**Debye temperature across a set of crystals that contain caesium**

This section looks for a Debye temperature of 152 K, to within 4 K, among 12 crystals that contain caesium. The Debye temperature of each candidate is computed separately with PET-MAD-S 1.6 in UPET 0.3.1.

For all candidates, the mean atomic mass is known in advance:

| candidate | mean atomic mass (u) |
|---|---|
| Cs3HBr2 (P-6m2) | 93.26 |
| CsPbIBr2 (Pmn2_1) | 125.36 |
| CsNaGeCl6 (F-43m) | 49.03 |
| CsKPdF6 (F-43m) | 43.60 |
| Cs2TiAg2Se4 (P4_2/mcm) | 93.92 |
| Cs2YAgCl6 (P4/mmm) | 67.53 |
| Cs2NaLaCl6 (Fm-3m) | 64.04 |
| Cs2Pd2PtS4 (Fmmm) | 89.11 |
| CsPbF3 (cubic perovskite) | 79.42 |
| CsSnI2Br (P4/mmm) | 117.06 |
| Cs2Pt3S4 (Fmmm) | 108.81 |
| Cs4LiAgBi2 (C2/m) | 133.05 |

Among crystals that contain caesium, a higher mean atomic mass has mostly gone with a lower Debye temperature in earlier results, and the search uses this as a guide. Starting with CsNaGeCl6, the result is 197 K. Being above the target, this calls for a higher mean atomic mass. Cs2Pd2PtS4, at 89.11 u, gives 153 K. This result lies within the tolerance, so this crystal is the one looked for.